**Selection of a crystal from crystals of space group R3m by its density**

Among 9 crystals of space group R3m, a crystal with a density of 5.892 g/cm³, within 0.060 g/cm³, is sought. Calculations with rev-vdW-DF2 in VASP are carried out for one candidate after another.

Below, the mean atomic mass, already known for every candidate, is listed.

| candidate | mean atomic mass (u) |
|---|---|
| NiSnS3 | 55 |
| Cd4SnSeS4 | 78 |
| Tl2GeI3Cl3 | 108 |
| Ge3SnSe3S | 76 |
| SrPbSbI | 136 |
| Ga2AsBr | 74 |
| TiWCN | 64 |
| ScCuH2F2 | 25 |
| TaSi6Ge2C5 | 40 |

For crystals of space group R3m, earlier results indicate that the mean atomic mass and the density mostly rise together. Candidates were therefore chosen on this basis.

1. The search begins with Tl2GeI3Cl3, which gives 5.495 g/cm³.
2. The last value lies below the target. Moving to a higher mean atomic mass, SrPbSbI (136 u) is calculated, and 5.921 g/cm³ is obtained.

The search ends with SrPbSbI, which gives 5.921 g/cm³. Two runs were needed.